**Search among crystals of space group R3m for a target density**

Which of 8 crystals of space group R3m has a density of 2.61 g/cm³, within 0.20 g/cm³? I calculated the density with MS-PBEl in VASP, one candidate at a time. Below, each candidate is listed with its known mean atomic mass.

| candidate | mean atomic mass (u) |
|---|---|
| TiMoCN | 42.46 |
| Si3Sn | 50.74 |
| HfTiCN | 63.09 |
| ZrTiCN | 41.28 |
| LiAlO2 | 16.48 |
| ScZnGaO4 | 34.87 |
| Si3Ge | 39.22 |
| Si3C | 24.07 |

For crystals of space group R3m, earlier results indicate that a higher mean atomic mass mostly goes with a higher density, and I chose the candidates with this in mind.

For the first candidate, ScZnGaO4, the density is 4.99 g/cm³. Too high, so I looked for a lower mean atomic mass and took Si3C (24.07 u). The result is 2.69 g/cm³. I therefore take this crystal as the answer to the search, after two runs in total.